We look for a crystal among 8 crystals that contain selenium with a refractive index at 589 nm with excitons of 2.18, to within 0.02. Each candidate is calculated separately, using G0W0+BSE in VASP. All structures were first relaxed with r2SCAN and then used as they were. We already have the mean atomic mass for all candidates, as listed here.

```json
[
  {"candidate": "TeSeO6", "structure": "R-3", "mean atomic mass (u)": 38},
  {"candidate": "SiSe2", "structure": "I-42d", "mean atomic mass (u)": 62},
  {"candidate": "Al2TeSe4", "structure": "I4/m", "mean atomic mass (u)": 71},
  {"candidate": "Mg2SeS", "structure": "P-4m2", "mean atomic mass (u)": 40},
  {"candidate": "BeSe", "structure": "zinc blende", "mean atomic mass (u)": 44},
  {"candidate": "Be3CdSe4", "structure": "P-43m", "mean atomic mass (u)": 57},
  {"candidate": "Ca2SeS", "structure": "P-4m2", "mean atomic mass (u)": 48},
  {"candidate": "MgSe", "structure": "P4_2/mnm", "mean atomic mass (u)": 52}
]
```

In earlier results for crystals that contain selenium, the refractive index at 589 nm with excitons has mostly been higher where the mean atomic mass is higher, so the mean atomic mass serves as a guide for picking candidates.

We start with SiSe2, which gives 2.56. Too high, so we choose a lower mean atomic mass. The next candidate is Ca2SeS (48 u), which gives 2.12. A straight line through the last two results puts the target at a mean atomic mass of about 50 u. Of the candidates left, MgSe comes nearest (52 u), and it gives 2.17. This is the crystal the search was looking for.